This entry searches 10 crystals that contain arsenic for one whose volume per atom is 29.6 Å³ to within 0.4 Å³. Candidates are calculated one after another with PBEsol, using GPAW. What is known beforehand is the mean atomic mass of each candidate, as given below.

```
candidate     structure  mean atomic mass (u)
Sr2AsH           P4/mmm                  62.8
AlGaInAs3          Pmm2                  72.7
In3SbAsP             Cm                  95.4
MnAs        zinc blende                  64.9
In4SbAs2P          Amm2                  95.2
MnZnAs           P4/nmm                  65.1
AlGa2InAs4        P-4m2                  72.6
AlInAs2           P-3m1                  72.9
KHgAs          P6_3/mmc                 104.9
Cs2AuAsF6         Fm-3m                  65.2
```

The choice is guided by earlier results for crystals that contain arsenic, in which the mean atomic mass and the volume per atom mostly rise together. The calculation for Sr2AsH, the first candidate, yields a volume per atom of 25.5 Å³. Since the result lies below the target, the next candidate should have a higher mean atomic mass. The crystal AlInAs2, with 72.9 u, gives 20.5 Å³. The rule of thumb fails for AlInAs2, whose result lies further from the target than before. Evidently the mean atomic mass is not the only factor, and the search proceeds. As the result is too low, the search moves to a higher mean atomic mass and takes KHgAs (104.9 u), which comes out at 29.5 Å³. This meets the target of 29.6 Å³ within the tolerance, so this crystal is the match, after three runs.